### Finding the share of Sb replaced by P that gives In4Sb3As (P-43m) a chosen density

The aim is to find the share of Sb replaced by P at which In4Sb3As (P-43m) has a density of 5.267 g/cm³, within 0.040 g/cm³. The runs use PBE+D3(BJ) in CP2K. The possible settings are 0, 33.3, 66.7 and 100 %. Values between them were not calculated.

The search starts at 100 %. This gives 4.911 g/cm³.

A result that is too low at an extreme setting leaves settings on one side only. The search therefore continued with 66.7 %. This run gave 5.171 g/cm³.

The target is still further on. The next run is made at 33.3 %. It gives 5.381 g/cm³.

The results for 33.3 % and 66.7 % lie on either side of the target of 5.267 g/cm³. These two settings are neighbours, so no setting between them is available. Neither result is within the tolerance. The nearer one is 66.7 %, at 5.171 g/cm³. A straight line between them gives about 51 %.